**Search over thickness of a film with (001) faces for a wanted work function of TiRuSi (Pnma)**

At which thickness of a film with (001) faces would the work function of TiRuSi (Pnma) come to 3.626 eV, within 0.004 eV? This was determined by PBE calculations in GPAW. The set of settings at which runs could be made was restricted to 3.6, 7.2, 10.9 and 14.5 Å.

The first run, at 3.6 Å, gave 3.912 eV. A value that was too high came from the first run, which had used the setting at the end of the range. The search therefore continued with 7.2 Å on the only side left, and this run gave 3.635 eV. The direction was right but the distance too short, so 10.9 Å was tried next and gave 3.625 eV. This met the tolerance, and no further runs were needed. In total, three runs were made.